## In search of the right strain along [0001] under uniaxial stress: the uniaxial stress of AlGa5N6 (R3)

At which strain along [0001] under uniaxial stress does the uniaxial stress of AlGa5N6 (R3) reach 5.34 GPa, within 0.50 GPa? Calculations with MACE-MPA-0 in MACE 0.3.16 are used to answer this question. Calculations are available only at the following settings: -1.6, -0.8, +0.8 and +1.6 %.

Starting at -1.6 % gives a value of -5.27 GPa. It is well established that more stretching needs more tensile stress. As the current result was too low, the setting +0.8 % was the sensible next choice, and it returned 2.69 GPa. The two latest results, joined by a straight line, suggest about +1.60 %. At +1.6 %, the closest available value, the calculation gives 5.38 GPa. That is close enough to the target of 5.34 GPa, so the search stops after three runs.